Biaxial strain in the (0001) plane required for a target electronic permittivity in SiC (wurtzite)

At which biaxial strain in the (0001) plane does SiC (wurtzite) have an electronic permittivity of 7.306, within 0.010? This is determined with PBEsol calculations in VASP 6.6.1. The answer must come from runs at -1.5, 0, +1.5 and +3 %, since these are the only settings that can be computed.

The first run, at 0 %, gives 7.157.
Below target, direction unknown. Next run at +1.5 %: 7.221.
The last two runs, joined by a straight line, meet the target at roughly +3.5 %. The next run is at +3 %: 7.306.
That meets the target within the tolerance. The search stops here after three runs.

For reference, the runs described above are tabulated below in chronological order.

```
strain (%)  electronic relative permittivity
0                                      7.157
1.5                                    7.221
3                                      7.306
```